The question is at which biaxial strain in the (0001) plane the volume per atom of GeSn3C2 (P6_3mc) reaches 19.023 Å³, within 0.030 Å³. I approached it with r2SCAN calculations in GPAW. Please keep in mind that only -2.25, -1.5, -0.75 and 0 % can be computed. Intermediate settings are not accessible.

At 0 %, the calculation gives 19.716 Å³. Because stretching a crystal usually gives it more volume, and the current value is too high, the appropriate next step is -1.5 %. The run there gives 19.247 Å³. A straight line through the last two runs reaches the target at about -2.22 %. The nearest available setting is -2.25 %, which gave 19.018 Å³. This meets the target within the tolerance. The search is complete after three runs.